Among 14 crystals that contain sodium, which one has an elastic constant C11 of 48.9 GPa to within 10.0 GPa? We calculate the elastic constant C11 with SevenNet-l3i5 in SevenNet 0.13.0, taking one candidate at a time. Earlier calculations provide the mean nearest-neighbour distance of every candidate. These values are collected in the following table.

```
candidate         structure  mean nearest-neighbour distance (Å)
RbNaSe         half-Heusler                                3.287
KNaTaNbO6                R3                                2.088
NaBiTeO              P4/nmm                                2.704
NaNb2BiO6             Fm-3m                                2.195
Na2TaNbO6              P4/m                                2.108
NaAu2N               P4/mmm                                2.173
NaAgO                P4/mmm                                2.208
BaNa4CS               P-6m2                                2.729
NaLiAl2S4              P3m1                                2.286
Na2Pb6BiSbO12           R-3                                2.210
NaAuO                P4/mmm                                2.189
Na2TaNbO6             Fm-3m                                2.159
Na2O                  Pn-3m                                2.195
Na4CaCS               P-6m2                                2.664
```

Earlier results for crystals that contain sodium show that those with a larger mean nearest-neighbour distance mostly have a lower elastic constant C11. We use this to guide the choice among the candidates.

1. We begin with Na2O, whose elastic constant C11 comes out at 21.8 GPa.
2. To raise the value, the next candidate is Na2TaNbO6 (P4/m), with a smaller mean nearest-neighbour distance, namely 2.108 Å. Its result is 203.2 GPa.
3. The linear estimate from the last two results is a mean nearest-neighbour distance of about 2.182 Å. Among the remaining crystals, NaAuO, with 2.189 Å, is nearest, and its value is 52.5 GPa.

This is close enough to the target of 48.9 GPa, so this is the crystal we set out to find.